Target density in crystals of space group P6/mmm that contain carbon: candidate search

Which of 11 crystals of space group P6/mmm that contain carbon has a density of 3.2 g/cm³, within 0.4 g/cm³? The density is calculated with PBE in the unnamed code for one candidate at a time. Candidates, with mean atomic mass as already known:

| candidate | mean atomic mass (u) |
|---|---|
| WSi3C2 | 48.69 |
| Hf5C3 | 116.06 |
| ZrC3 | 31.81 |
| W3C2 | 115.11 |
| Hf4C | 145.19 |
| CaLu2Pd3C3 | 82.81 |
| Si3C2 | 21.66 |
| Ti6C | 42.74 |
| ReSbC3 | 68.80 |
| KBe5C2 | 13.52 |
| TaC3 | 54.25 |

Earlier results for crystals of space group P6/mmm that contain carbon show that those with a higher mean atomic mass mostly have a higher density. This guides the choice of candidates. The search begins with ReSbC3, which gives 6.3 g/cm³. Too high. Next is ZrC3, with the lower mean atomic mass of 31.81 u, giving 3.4 g/cm³. With a target of 3.2 g/cm³, this crystal meets the criterion, and no further crystals are needed.